To find the biaxial strain in the (001) plane that gives AlGa2As3 (I-4m2) a density of 4.47 g/cm³ (within 0.01 g/cm³), I ran a series of PBE calculations in Quantum ESPRESSO. Only the following settings can be run: 0, +1, +2 and +3 %.

The first run, at +1 %, gives 4.52 g/cm³. So far the result is too high, and because stretching a crystal usually lowers its density, the search moves to +2 %. That run gives 4.48 g/cm³. That falls within the tolerance around the target, which ends the search.